Tuning the mean nearest-neighbour distance of MnTe (NiAs type) through the biaxial strain in the (0001) plane

The aim is to find the biaxial strain in the (0001) plane at which the mean nearest-neighbour distance of MnTe (NiAs type) reaches 2.7600 Å within 0.0020 Å. Each run uses LDA in CP2K 2026.2. Only the settings -2, -1, 0, +1 and +2 % are available for calculation.

Run 1 is at +2 % and gives 2.8047 Å.

The last result was too high. The relevant physical fact is that stretching a crystal usually moves its atoms apart. Accordingly, +1 % was chosen next. This run gave 2.7936 Å.

A linear estimate from the last two runs places the target near -2.0 %. The run at -2 %, the nearest available setting, gives 2.7609 Å.

This is within the tolerance. The search is complete.

Every run described above appears in the table below, listed in the order it was made.

```
strain (%)  mean nearest-neighbour distance (Å)
2                                        2.8047
1                                        2.7936
-2                                       2.7609
```